At which strain along [110] under uniaxial stress does the mean nearest-neighbour distance of LaAlO3 (cubic perovskite) reach 2.0454 Å, within 0.0010 Å? I answered this with PBE calculations in VASP. The only settings available for runs are -2, -1, 0, +1 and +2 %.

The first run, at 0 %, gives 2.0632 Å.

The result so far is too high. Since stretching a crystal usually moves its atoms apart, I moved to −1 %, which gives 2.0539 Å.

Drawing a straight line through the last two results puts the target near −1.9 %. So next is −2 %, giving 2.0449 Å.

That is close enough to 2.0454 Å, so I ended the search here.